Search over thickness of a film with (11-20) faces for a given band gap of CdZnS2 (P3m1)

For CdZnS2 (P3m1), we look for the thickness of a film with (11-20) faces at which the band gap equals 2.7 eV within a tolerance of 0.1 eV. The answer is found by running PBEsol calculations in VASP 6.6.1 at several settings. Because runs are possible only at 3.9, 5.9, 7.9 and 9.8 Å, any setting outside this list lies beyond what the data set can address.

Starting at 5.9 Å, the value obtained is 2.3 eV. Because the value falls short of the target and the right direction cannot be told from a single run, a second run is placed at 7.9 Å, with the result 2.1 eV. That step moved away from the target. The search therefore turns to the other side, and the run at 3.9 Å yields 2.7 eV. This meets the target of 2.7 eV within the tolerance, and the search stopped after three runs in total.